Determination of the biaxial strain in the (100) plane that yields a target minimum direct gap in Al5Ga3N8 (P-4)

This section determines the biaxial strain in the (100) plane at which the minimum direct gap of Al5Ga3N8 (P-4) equals 3.12 eV to within 0.01 eV, using PBE calculations in VASP. Only the settings -3.6, -2.4, -1.2 and 0 % are accessible to the calculations.

At 0 %, the first calculation yields 3.01 eV. The search began at an extreme of the available settings. The value obtained there was too low, which leaves only settings on one side. Of these, −2.4 % is taken next and gives 3.11 eV. This value meets the target of 3.12 eV within the tolerance, and no further run is needed.